At which share of P replaced by As does TaNbP2 (Cm) have a maximum zone-centre vibration frequency of 307.89 cm⁻¹, to within 20.00 cm⁻¹? Calculations with PET-OMat-S in UPET are used to answer this. We can run the calculations at 0, 16.7, 50, 83.3 and 100 %, and at no other settings.

At 50 %, the first result is 378.84 cm⁻¹. Since the value is too high and a single run gives no direction, 0 % is tried next, with a result of 407.67 cm⁻¹. That step went the wrong way, so the next run is at 83.3 %, on the other side. It gives 352.16 cm⁻¹. Going further in the same direction, the run at 100 % gives 274.47 cm⁻¹. The search ends without a setting that meets the tolerance. Results for the neighbouring settings 83.3 % and 100 % bracket 307.89 cm⁻¹, yet both miss it. Closest is 100 %, with 274.47 cm⁻¹, and linear interpolation places the target near 93 %.